# Biaxial strain in the (001) plane as a control parameter for the volume per atom of AlBN2 (Pca2_1)

The aim was to identify the biaxial strain in the (001) plane at which AlBN2 (Pca2_1) has a volume per atom of 7.69 Å³, within 0.03 Å³. To this end, PET-OMAD-S calculations were carried out with UPET 0.3.1. Runs can be performed only at the settings -3, -1.5, 0, +1.5 and +3 %, and no intermediate values are accessible.

At +3 %, a value of 8.06 Å³ was obtained. The value obtained so far was too high. Since stretching a crystal usually gives it more volume, the search moved to 0 %, which gave 7.81 Å³. A straight line through the last two runs reaches the target at about -1.4 %. The nearest available setting, -1.5 %, gave 7.68 Å³. With this value, the target is reproduced within the tolerance, and the search was terminated.